Using AM05 in VASP 6.6.1, we look for the biaxial strain in the (001) plane that brings the density of Fe2Co3Pt3 (P-4m2) to 14.72 g/cm³, within 0.02 g/cm³. We can run calculations at -1.6, -0.8, 0, +0.8 and +1.6 % and at no other settings.

At 0 %, the first value obtained is 14.51 g/cm³. So far the result is too low, and we know that stretching a crystal usually lowers its density. That points to -1.6 % as the next setting. It gives 14.71 g/cm³. That is within the tolerance, and the search is complete.